Reaching a target mean nearest-neighbour distance for SiGe2SnO8 (P3) by adjusting the pressure

Our task concerns SiGe2SnO8 (P3). We look for the pressure at which its mean nearest-neighbour distance is 1.7006 Å, within 0.0020 Å. The calculations use PBE and run in VASP 6.6.1. Keep in mind that only a few settings are available. They are 0, 5, 10 and 15 GPa.

We begin at 15 GPa. The first run gives 1.6765 Å. The current value is too low. Here the physics helps, since pressure usually brings the atoms closer together. The next setting is therefore 5 GPa. It gives 1.7003 Å. This is within the tolerance. So the search stops here.